## A search among crystals that contain tungsten for a given mean nearest-neighbour distance

Among 11 crystals that contain tungsten, a crystal is sought whose mean nearest-neighbour distance lies within 0.030 Å of 1.839 Å. The mean nearest-neighbour distance is obtained candidate by candidate from PET-OMAD-S calculations in UPET.

Each candidate's mean atomic mass, known beforehand, is given in the following table.

\begin{tabular}{lrr}
\hline
candidate & structure & mean atomic mass (u) \\
\hline
VW2Si4Ge2 & C2/m & 75.1 \\
TiCuRhW & P4mm & 99.5 \\
Ta2W3C2N3 & P3m1 & 97.9 \\
Na2W3O9 & P-3m1 & 53.0 \\
Ta3W3B2P2 & Amm2 & 117.8 \\
W3MoO12 & Amm2 & 52.5 \\
VWSi3Ge & Amm2 & 65.3 \\
W2TeO9 & Cmmm & 53.3 \\
TaNbW2O8 & Cmmm & 64.1 \\
Ta2WMoN4 & P3m1 & 87.2 \\
TaW2Mo3N6 & P3m1 & 76.7 \\
\hline
\end{tabular}

The choice among the candidates draws on earlier results for crystals that contain tungsten, in which those with a higher mean atomic mass mostly also have a larger mean nearest-neighbour distance.

The first candidate is Ta3W3B2P2, whose mean nearest-neighbour distance comes out as 2.328 Å. Because the result is too high, a candidate with a lower mean atomic mass followed, namely TaW2Mo3N6 with 76.7 u. The calculated value is 1.967 Å. A linear estimate from the last two results suggests a mean atomic mass of roughly 62.1 u. The closest remaining candidate is TaNbW2O8, with 64.1 u, whose calculation yielded 1.993 Å. The outcome for TaNbW2O8 departs from the rule of thumb, as it moved away from the target. This shows that mean atomic mass alone does not decide the matter. The search goes on. As the value is too high, the search moved to a lower mean atomic mass, taking W3MoO12 (52.5 u). The outcome was 1.825 Å. The result matches the target of 1.839 Å, so this is the crystal that was looked for.